Search among 9 crystals that contain tellurium for a band gap of 0.94 eV, within 0.07 eV. Method: r2SCAN in GPAW 26.7.0, one candidate per run. The calculations use structures relaxed earlier with PBEsol. The table lists the mean atomic mass of each candidate, known beforehand.

```
candidate,structure,mean atomic mass (u)
Al4TeSeS2,Pm,47
CuTe,rock salt,96
Cd2Pb3Te5,C2/m,148
BeHg3Te4,P-43m,140
Zn3Be3Te2Se3S,P31m,62
Cd4HgTe5,I-4,129
Cd2Hg2Te3S,Pm,130
LiInTe2,I4/mcm,94
NaPTeSe,R3m,65
```

The choice relies on earlier results for crystals that contain tellurium: where the mean atomic mass is higher, the band gap is mostly smaller.

The first candidate is Cd2Pb3Te5, with a band gap of 0.25 eV. The value is too low. Cd4HgTe5, with a lower mean atomic mass of 129 u, comes next and gives 0.93 eV. This is the crystal that was sought. The search ends.